The strain normal to the plane of MnFe2 (CdI2 type) is to be brought to -1.143 %, within 0.100 %, by adjusting the biaxial strain in the (10-10) plane. All runs use PBE in VASP 6.6.1. Results can be obtained at -1.5, -0.75, +0.75 and +1.5 %. Intermediate or additional settings are not available.

At -1.5 %, the initial calculation yields 1.252 %.
At this stage the result is too high. It is known that a crystal that is stretched in a plane usually gets thinner across it. The search therefore moves to -0.75 %, where the value is 0.604 %.
The straight line through the previous two results meets the target at about +1.27 %. Taking the nearest available setting, +1.5 %, the value obtained is -1.152 %.
This meets the target within the tolerance. The search concludes after three runs.